Among 10 crystals that contain lead, one with a mean nearest-neighbour distance of 2.9051 Å within 0.0400 Å is sought. Candidates are calculated one after another using r2SCAN in VASP 6.6.1.

For each candidate, the mean atomic mass is available in advance:

```
candidate,mean atomic mass (u)
ZrTiSnPb3O9 (Cm),68.23
SnPb3S4 (Cmmm),108.57
PbTe (P6_3/mmc),167.40
Zr2SnPb3O9 (Amm2),71.12
GeSnPb2 (R3m),151.44
TiRuPb2O6 (I4/m),65.93
ZrTi2Pb3O9 (Pm),63.50
Ti2SnPbO6 (Amm2),51.76
MnPbSbF (P4/nmm),100.72
BePbS2 (P3m1),70.08
```

Earlier results for crystals that contain lead show that those with a higher mean atomic mass mostly have a larger mean nearest-neighbour distance. This trend guides the choice of candidates. ZrTiSnPb3O9 is taken first and gives 2.0694 Å. The value lies below the target. The search therefore moves to PbTe, with a higher mean atomic mass of 167.40 u, and obtains 3.1785 Å. The last two results, taken on a straight line, point to a mean atomic mass of about 142.95 u. The closest remaining crystal, GeSnPb2 with 151.44 u, gives 2.7965 Å. The search ended without a match. The results so far and the rule that guided the search place the wanted crystal at a mean atomic mass between 151.44 u and 167.40 u, but none of the untried candidates lies in that range. The closest result was that of GeSnPb2, at 2.7965 Å.